A crystal with a set elastic constant C12, sought among crystals of space group P3m1 that contain iridium

Among 11 crystals of space group P3m1 that contain iridium, one with an elastic constant C12 of 105.78 GPa, within 3.00 GPa, is to be found. Candidates are calculated one at a time with r2SCAN in the unnamed plane-wave code. The candidates and their formation energy, taken from earlier calculations:

\begin{tabular}{lr}
\hline
candidate & formation energy (eV/atom) \\
\hline
CuPtIrRu & 0.0603 \\
CuAgRhIr & 0.1623 \\
Ag2RhIr & 0.1675 \\
Pt2RhIr & 0.0354 \\
CuAgIrRu & 0.1878 \\
AlCuIr2 & -0.1485 \\
AlCuAgIr & -0.1376 \\
Al3CuIr & -0.6579 \\
AlCuIr & -0.2418 \\
AgRhIr2 & 0.1539 \\
Al2RhIr & -0.3723 \\
\hline
\end{tabular}

The choice was guided by earlier results for crystals of space group P3m1 that contain iridium: where the formation energy is higher, the elastic constant C12 is mostly higher as well.

1. A first calculation, for CuAgRhIr, gives 156.93 GPa.
2. The result is too high, so a crystal with a lower formation energy is taken next: AlCuIr, with -0.2418 eV/atom. It gives 128.76 GPa.
3. Linear estimate: a formation energy of about -0.5714 eV/atom. Nearest remaining candidate: Al3CuIr, at -0.6579 eV/atom. Result: 93.54 GPa.
4. To bring the result up, Al2RhIr is calculated next, with a higher formation energy of -0.3723 eV/atom. It gives 107.64 GPa.

This crystal is the one sought, and the search ends.